We are looking among 16 crystals that contain sulfur for one with a transverse speed of sound of 2.103 km/s, give or take 0.070 km/s. Candidates are calculated one by one with MACE-MPA-0 in MACE. The mean atomic mass of each candidate is already known and is listed below.

| candidate | mean atomic mass (u) |
|---|---|
| In2SeS (P4/nmm) | 85.17 |
| Al8C4S3O (R3m) | 23.50 |
| MgSnS2 (P4/mmm) | 51.78 |
| MnHgS2 (Cm) | 79.91 |
| PdS (rock salt) | 69.24 |
| Al4Te2SeS (Pm) | 59.27 |
| Ge4Te2SeS (P2/m) | 82.09 |
| ZrSi4Sn3S2O14 (Pm) | 35.33 |
| Zn2BeHgS4 (P3m1) | 58.58 |
| Ba2Ti2S5O (I4/mmm) | 54.67 |
| Ta2S5 (C2/m) | 74.60 |
| MgHgSi2S6 (R3) | 47.34 |
| RbPt2S3 (R-3m) | 95.30 |
| PbS (NiAs type) | 119.63 |
| Li8Se3S (Pm-3m) | 27.04 |
| Li4C2SO5 (C2) | 13.65 |

Within crystals that contain sulfur, the transverse speed of sound is mostly lower when the mean atomic mass is higher, based on earlier results. We lean on that here. The first candidate is RbPt2S3, and its transverse speed of sound comes out at 1.435 km/s. The result is below target, so a lower mean atomic mass is called for. Ta2S5 has 74.60 u and comes out at 1.869 km/s. The straight line through the two most recent results hits the target at about 63.44 u in mean atomic mass. Nearest remaining is Al4Te2SeS, at 59.27 u, giving 2.105 km/s. So this is the one, and the search ends here.